Among 13 crystals that contain zinc, the aim was to find one with a mean nearest-neighbour distance of 2.54 Å, within 0.01 Å. Each candidate was calculated separately with PET-OMAD-S in UPET 0.3.1.

Before the search began, the mean atomic mass of each candidate was known. It is given below.

| candidate | mean atomic mass (u) |
|---|---|
| Zn4Te2SeS (P-42m) | 78.5 |
| TiZnPt2 (Heusler) | 125.9 |
| TiZnRh2 (P4/mmm) | 79.8 |
| Zn2Cd2TeSe3 (Pm) | 90.0 |
| ZnBeHgTe3 (Cm) | 109.6 |
| Zn4Te3Se (P-4m2) | 90.4 |
| ZnCdSe2 (R3m) | 83.9 |
| Zn5Te2SeS2 (I-4m2) | 72.5 |
| HfZnSb2 (R3m) | 121.8 |
| Lu2Zn3In3 (Pmm2) | 111.3 |
| ScZn2CuSe4 (I-42m) | 69.4 |
| ZnWSe4 (P2/c) | 94.2 |
| Zn3Be2Te3Se2 (R3m) | 75.5 |

Earlier results for crystals that contain zinc showed that those with a higher mean atomic mass mostly had a larger mean nearest-neighbour distance, and this was used to guide the choice of candidates. First, Zn2Cd2TeSe3 was calculated, giving a mean nearest-neighbour distance of 2.51 Å. Because the result was too low, the search turned to a higher mean atomic mass. ZnWSe4, with a mean atomic mass of 94.2 u, gave 2.43 Å. The result for ZnWSe4 moved away from the target, against the rule of thumb, which showed that the mean atomic mass was not all that mattered. The search continued. To bring the value up, a candidate with a higher mean atomic mass was needed. The choice was ZnBeHgTe3, at 109.6 u, and its result was 2.53 Å. This was the crystal that was being looked for, so the search ended.